For BaZrO3 (I4/mcm), the share of Ba replaced by Ca is varied until the density reaches 4.42 g/cm³ within 0.06 g/cm³. Each run is a rigid-ion Morse calculation in LAMMPS 22 Jul 2025. At present, the runs are limited to 25, 50, 75 and 100 %.

Starting at 50 % gives a value of 5.40 g/cm³. Too high so far. A single point cannot tell which way the value moves, so another run is made at 100 %, giving 4.46 g/cm³. Since this lies within the tolerance of the target, no further runs are needed.